A worked search: matching a target refractive index at 589 nm with excitons among crystals of two elements

Using HSE06+BSE in VASP, we calculate the refractive index at 589 nm with excitons of one candidate at a time, looking among 11 crystals of two elements for one that gives 1.51 within 0.03. The structures used here were relaxed beforehand with PBEsol, another method.

We already have the mean atomic mass for all the candidates, as listed here.

```
candidate,mean atomic mass (u)
SiO2 (I-42d),20.03
GeO2 (rutile),34.88
Ta2O5 (Cmmm),63.13
ZrO2 (P4_2/nmc),41.07
SiO2 (fluorite),20.03
SiO2 (P3_221),20.03
Lu2O3 (P-3m1),79.59
SiO2 (C222_1),20.03
SiO2 (rutile),20.03
SiO2 (P4_12_12),20.03
HfO2 (P4_2/nmc),70.16
```

Earlier results for crystals of two elements show that those with a higher mean atomic mass mostly have a higher refractive index at 589 nm with excitons. We can use this to guide our choice.

Our first calculation is for GeO2, with a result of 1.99. To bring the value down toward the target, we try SiO2 (I-42d), with a lower mean atomic mass of 20.03 u. The result is 1.52. This is within the tolerance of the target, so this crystal is the one we were looking for.